Using FLEUR MaX-R8.1 with PBEsol, I determine which of 10 crystals of space group P6_3mc has a band gap of 0.668 eV, to within 0.070 eV, by calculating one candidate after another. The crystal structures were relaxed beforehand with r2SCAN. Known beforehand is the mean atomic mass of each candidate, as listed here:

```
candidate  mean atomic mass (u)
Si2GeC3                    27.5
YAlCO                      36.0
ZnTe                       96.5
Si2PbC3                    49.9
LiSnN                      46.6
Ga2InN3                    49.4
NaSnN                      51.9
CaAlAsO                    39.5
LaAuSn                    151.5
MoN                        55.0
```

Earlier results for crystals of space group P6_3mc show that those with a higher mean atomic mass mostly have a smaller band gap. I use this to guide the choice of the next candidate.

I start with Si2PbC3. Its band gap comes out as 0.462 eV. Since the result falls short of the target, I choose CaAlAsO, with a lower mean atomic mass of 39.5 u. It yields 2.035 eV. I estimate with a straight line through the last two results that the target lies at a mean atomic mass of about 48.5 u. The nearest remaining candidate, Ga2InN3 (49.4 u), gives 0.556 eV. The linear estimate points to a mean atomic mass of about 48.7 u. I take LiSnN, whose mean atomic mass of 46.6 u is nearest among the remaining ones, and get 0.942 eV. Search closed without a match. From the results so far and the rule that guided the search, the wanted crystal should have a mean atomic mass between 46.6 u and 49.4 u, but none of the untried candidates falls in that range. The closest result was that of Ga2InN3, at 0.556 eV.